Looking through crystals that contain tantalum for the right formation energy

In this example we search 13 crystals that contain tantalum for one with a formation energy of -0.7085 eV/atom, within 0.0600 eV/atom. Each candidate's formation energy is calculated in turn with optB86b-vdW in VASP.

Earlier calculations give the mean nearest-neighbour distance for every candidate, as shown here.

| candidate | mean nearest-neighbour distance (Å) |
|---|---|
| HfTiTa2Si8 (P2) | 2.5666 |
| Ta2W3 (R-3m) | 2.7498 |
| ZrTaC2 (P4/mmm) | 2.2772 |
| TaNbMo6 (P4/mmm) | 2.7535 |
| TiTaSi4 (F222) | 2.5456 |
| TaWMoP3 (P3m1) | 2.4722 |
| TaN (P-62m) | 2.0878 |
| LiTa3 (Pm-3n) | 2.6462 |
| TaN (wurtzite) | 1.9737 |
| TaAg4 (I4/m) | 2.8385 |
| TaAlFe2 (Heusler) | 2.5447 |
| TaN (NiAs type) | 2.2118 |
| TaPt2 (I4/mmm) | 2.7470 |

A helpful pattern from earlier results on crystals that contain tantalum is that a larger mean nearest-neighbour distance usually comes with a higher formation energy. We follow it when choosing.

We start with TaN (P-62m), whose formation energy comes out as -1.3678 eV/atom.

That is too low, so we pick a crystal with a larger mean nearest-neighbour distance: TaWMoP3, whose mean nearest-neighbour distance is 2.4722 Å. It gives -0.6676 eV/atom.

This is within the tolerance, so this crystal is the one we were looking for.